The task is to find which of 12 crystals that contain oxygen has an elastic constant C11 of 79.86 GPa, give or take 8.00 GPa. Each candidate is calculated in turn with PBEsol, using VASP 6.6.1.

The starting point is the volume per atom of each candidate, which earlier calculations have already supplied:

| candidate | structure | volume per atom (Å³) |
|---|---|---|
| Cu7AgO4 | R-3m | 13.2 |
| KBaNbPbO6 | F-43m | 14.2 |
| ScInCu2O4 | P-3m1 | 13.1 |
| HfGeO3 | R3m | 13.8 |
| TiGeO3 | cubic perovskite | 11.3 |
| KNbO3 | R3m | 12.8 |
| Pb3BPO3 | P6_3/mmc | 17.8 |
| Bi2TeO2 | I4/mmm | 19.9 |
| InHgO | P4/mmm | 18.9 |
| BaBiAsO6 | P312 | 15.4 |
| Ba3SnO | Pm-3m | 31.3 |
| La2CdSiO6 | R-3 | 12.2 |

Among crystals that contain oxygen, a larger volume per atom has mostly gone together with a lower elastic constant C11 in earlier results, and the search makes use of this. The calculation for BaBiAsO6, the first candidate, gives 188.90 GPa. The last result lies above the target, which calls for a larger volume per atom. The candidate InHgO, at 18.9 Å³, yields 92.25 GPa. Joining the last two results with a straight line points to a volume per atom near 19.3 Å³. The closest remaining candidate is Bi2TeO2, at 19.9 Å³, which yields 146.69 GPa. The rule of thumb does not hold for Bi2TeO2, whose result moved away from the target. Other things besides the volume per atom matter, so the search continues. To bring the value down toward the target, we take Ba3SnO, with a larger volume per atom of 31.3 Å³. Its result is 77.31 GPa. This is close enough to the target of 79.86 GPa, so this crystal is the one the search was looking for, found after four runs.